The strain along [11-20] under uniaxial stress at which MgCdSeS (P3m1) has the wanted band gap

Goal: find the strain along [11-20] under uniaxial stress at which MgCdSeS (P3m1) has a band gap of 1.583 eV (±0.006 eV). All runs used PBEsol in VASP. Runs are only available at 0, +1.2, +2.4 and +3.6 %.

First run at 0 %, result 1.625 eV. The value from the first run, at the edge of the available settings, is too high. That leaves one direction only, and +1.2 % gives 1.586 eV. That is within the tolerance, so the search stops here.